Matching a wanted mean nearest-neighbour distance within crystals of two elements

Out of 14 crystals of two elements, we want the one with a mean nearest-neighbour distance of 2.33 Å, within 0.04 Å. Candidates are calculated in turn with WC, using ABINIT 10.8.3. This table gives the known mean atomic mass for every candidate.

| candidate | mean atomic mass (u) |
|---|---|
| TiN (rock salt) | 30.94 |
| NaO (P4_2/mnm) | 19.49 |
| TaP (I4_1md) | 105.96 |
| HgPd (P4/mmm) | 153.50 |
| AlAs (zinc blende) | 50.95 |
| TaP (rock salt) | 105.96 |
| LiI (wurtzite) | 66.92 |
| Si5Sn (P3m1) | 43.19 |
| InCl (rock salt) | 75.13 |
| BaF2 (fluorite) | 58.44 |
| ZrRu (CsCl type) | 96.15 |
| WSi2 (I4/mmm) | 80.00 |
| SnO2 (P3_221) | 50.24 |
| WSi2 (P6/mmm) | 80.00 |

Earlier results for crystals of two elements show that those with a higher mean atomic mass mostly have a larger mean nearest-neighbour distance. We use this to choose the next candidate.

1. The first calculation, for InCl, gives a mean nearest-neighbour distance of 3.13 Å.
2. Since that is too high, we choose NaO, with a lower mean atomic mass of 19.49 u, and obtain 1.90 Å.
3. Drawing a line through the last two points, the target sits near a mean atomic mass of 38.94 u. Si5Sn comes closest with 43.19 u and gives 2.38 Å.
4. Above the target, so a lower mean atomic mass is next: TiN with 30.94 u. Result: 2.11 Å.

After four runs, the picture is this: the rule points to a mean atomic mass somewhere from 30.94 u to 43.19 u, and we have no untried candidate inside that range. The nearest result came from Si5Sn, with 2.38 Å.